### Finding among crystals that contain phosphorus a crystal with a target volume per atom

Out of 9 crystals that contain phosphorus, the aim was to find one with a volume per atom of 15.0 Å³, allowing 0.4 Å³. Candidates were calculated one after another with PBE+D3(BJ)-ATM in the unnamed plane-wave code. The mean atomic mass of each candidate was already known and was listed in the table below.

```
candidate,mean atomic mass (u)
VP (NiAs type),40.96
Al2In2AsP3 (Cmm2),56.43
Ga2In2AsP3 (Cmm2),67.12
P2O3 (P-3m1),21.99
AlGaIn2AsP3 (Cm),61.77
AlPO4 (I-4),20.33
BPO4 (I-4),17.63
GaPO4 (I-4),27.45
NbP (I4_1md),61.94
```

Earlier data on crystals that contain phosphorus showed a higher mean atomic mass mostly paired with a larger volume per atom. The next candidate was chosen with this in mind.

Starting with NbP, we found a volume per atom of 15.6 Å³. The last value exceeded the target, so AlGaIn2AsP3, with its lower mean atomic mass of 61.77 u, was calculated next, giving 23.5 Å³. For AlGaIn2AsP3, the result went the wrong way despite the rule of thumb. Clearly mean atomic mass was not all that mattered, and the search continued. Since the last result was too high, a candidate with a lower mean atomic mass was taken. For GaPO4 (27.45 u), 14.8 Å³ was obtained. This crystal fell within the tolerance, so the search was complete after three runs.